## Selection of a crystal with a target band gap from crystals of space group Pm-3m

Which of 14 crystals of space group Pm-3m has a band gap of 2.75 eV, within 0.20 eV? The candidates are calculated one by one with HSE06 in VASP 6.6.1. The calculations were performed on structures relaxed beforehand with PBEsol. The table below lists the candidates together with their mean atomic masses, which are already known.

```
candidate,mean atomic mass (u)
Sr3BiN,97
Ca3SbN,51
Sr3SbAs,92
Mg3PbS4,51
Sc3AlN4,27
Na4BrCl3,35
Sr3PbO,97
Mg3SbH3,28
Mg3BiH3,41
Mg3AsH3,22
NaLi3Cl4,23
Zn3CuO4,40
Mg3CdO4,31
Mn3InN,59
```

Earlier results for crystals of space group Pm-3m show that those with a higher mean atomic mass mostly have a smaller band gap. This guides the choice of candidates.

For Sr3SbAs, the first candidate, the calculated band gap is 0.79 eV. The result lies below the target. Moving to a lower mean atomic mass, the next candidate is Mn3InN, at 59 u, and it gives 0.00 eV. For Mn3InN, the result deviates further from the target, which the rule of thumb does not predict. Factors other than the mean atomic mass evidently contribute, and the search continues. Since the value is too low, a candidate with a lower mean atomic mass follows, namely Sc3AlN4 with 27 u. The calculation gives 1.43 eV. With the value too low, Mg3AsH3 is chosen next for its lower mean atomic mass of 22 u. Its result is 2.76 eV. The search is complete, since this crystal meets the target, 2.75 eV.